## Searching over strain along a shortest lattice vector under uniaxial stress for a target density of states near the Fermi level in WS2 (single layer)

I looked for the strain along a shortest lattice vector under uniaxial stress at which WS2 (single layer) has a density of states near the Fermi level of 0.362 states/eV per atom, allowing 0.005 states/eV per atom either way, and used PBE in VASP for every run. Runs can be done at 0, +1.5, +3 and +6 % and at no other setting.

My first run was at +3 %. It gave 0.334 states/eV per atom. The result lies below the target, but one run says nothing about the direction, so I added a run at +1.5 %. That gave 0.301 states/eV per atom. Wrong direction. On the other side, at +6 %, I got 0.365 states/eV per atom. Since this lies within the tolerance, no further runs were needed. The search took three runs in total. Exactly 0.362 states/eV per atom would be reached at about +5.71 %, by interpolation between the runs.